The aim was to find the strain along [11-20] under uniaxial stress that brings the uniaxial stress of Cd2TeS (P3m1) to -0.14 GPa, within a tolerance of 0.04 GPa, on the basis of PBEsol calculations carried out in Quantum ESPRESSO. Runs can be carried out only at -1, -0.5, +0.5 and +1 %, with no intermediate settings.

The search starts at -1 % with a result of -0.38 GPa. So far the value is too low. It is known that more stretching needs more tensile stress, and the search therefore continues with -0.5 %, for which we obtain -0.15 GPa. This agrees with the target of -0.14 GPa within the tolerance, and the search therefore ends here.